Search among films with (010) faces that contain antimony for a target work function

Among 16 films with (010) faces that contain antimony, one with a work function of 4.64 eV ± 0.05 eV is to be found. PBEsol calculations in VASP are made for one candidate at a time. From earlier calculations, the following values of mean nearest-neighbour distance are available for the candidates:

| candidate | crystal structure | film | mean nearest-neighbour distance (Å) |
|---|---|---|---|
| Al2BSbAs2(010) | – | 11 Å, Sb at the surface | 2.256 |
| GaAlSb2(010) | Cm | 8.3 Å | 2.714 |
| InPt4Sb(010) | C2/m | 5.9 Å | 2.620 |
| Li2RuSb2(010) | Cmcm | 21.0 Å | 2.724 |
| AlGa2Sb3(010) | Imm2 | 6.5 Å | 2.652 |
| InAg4Sn2Sb(010) | – | 10 Å, Sb at the surface | 2.818 |
| TaNbSb2(010) | Imm2 | 7.4 Å | 2.753 |
| Al2GaSb3(010) | Cm | 6.5 Å | 2.656 |
| B3SbAs2(010) | Imm2 | 5.2 Å | 2.092 |
| BiSbTe2Se(010) | Cm | 6.4 Å | 2.793 |
| ReSb4(010) | P-1 | 12.9 Å | 2.623 |
| Al2B2SbAs3(010) | Cm | 5.6 Å | 2.196 |
| Sn2Sb2Te5(010) | Cm | 9.3 Å | 2.939 |
| ScNbGa2Sb2(010) | Amm2 | 7.9 Å | 2.772 |
| RuSb2(010) | Pnnm | 13.3 Å | 2.585 |
| In2SbAs(010) | Cm | 8.5 Å | 2.748 |

Previous calculations on films with (010) faces that contain antimony mostly show a smaller work function for those with a larger mean nearest-neighbour distance. The search was guided accordingly.

First, ReSb4(010) is tried, giving 4.52 eV.

Since the value is too low, a smaller mean nearest-neighbour distance is looked for. RuSb2(010) (2.585 Å) is chosen and gives 4.67 eV.

The target of 4.64 eV is met by RuSb2(010), with 4.67 eV. Two runs were needed.